Target: a change in volume per atom of 6.137 %, within 0.300 %, among 12 bismuth-doped crystals. Each candidate is calculated in turn with PBE in VASP 6.6.1. For each candidate, the distance to the site's neighbours is already known from earlier calculations:

```
candidate	crystal structure	defect	mean distance to neighbours (Å)
Sn2TeSe	R-3m	Bi-doped, cell of 28 atoms	3.120
Si2N2O	Cmc2_1	Bi-doped, cell of 30 atoms	2.168
AlGa2SbAs2	Cm	Bi-doped, cell of 36 atoms	2.717
Mg8SiGe3	Pm-3m	Bi-doped, cell of 24 atoms	2.909
Si3GeSn2N8	Pm	Bi-doped, cell of 28 atoms	2.162
Mn2Cd3Te5	R3m	Bi-doped, cell of 30 atoms	2.796
Sn2Pb3SeS4	Cm	Bi-doped, cell of 30 atoms	2.935
Zn4Te3Se	R3m	Bi-doped, cell of 32 atoms	2.694
Si2GeSn	R3m	Bi-doped, cell of 28 atoms	2.809
PbTe	rock salt	Bi-doped, cell of 32 atoms	3.222
HfSn3S8	R-3m	Bi-doped, cell of 24 atoms	2.747
MnSiN2	Pna2_1	Bi-doped, cell of 32 atoms	2.252
```

Earlier results for bismuth-doped crystals show that those with a larger distance to the site's neighbours mostly have a smaller change in volume per atom. This guides the choice of candidates.

Run 1: Bi-doped HfSn3S8, with 2.200 %.

Too low. Moving to a smaller distance to the site's neighbours, the next candidate is Bi-doped Si2N2O (2.168 Å), which gives 4.595 %.

With the result too low, the search moves to Bi-doped Si3GeSn2N8, whose distance to the site's neighbours is 2.162 Å, a smaller value. It yields 7.382 %.

After three runs, the search ends without a candidate. The guiding rule and the data collected place the required distance to the site's neighbours between 2.162 Å and 2.168 Å, and no remaining untried candidate lies there. Closest result: Bi-doped Si3GeSn2N8, with 7.382 %.